Calculations with HSE06@PBE in GPAW serve to establish the strain along [11-20] under uniaxial stress at which ZrSiC2 (P3m1) attains a minimum direct gap of 1.72 eV, within 0.01 eV. Structural relaxation preceded the calculations and was carried out with r2SCAN. The available runs are restricted to the settings -1.2, 0, +1.2 and +2.4 %.

Starting at 0 %, the calculation returns 1.58 eV. The result lies below the target. To establish the direction, a second calculation is carried out at +2.4 %, which yields 1.72 eV. With this result the target of 1.72 eV is met within the tolerance, and the search ends.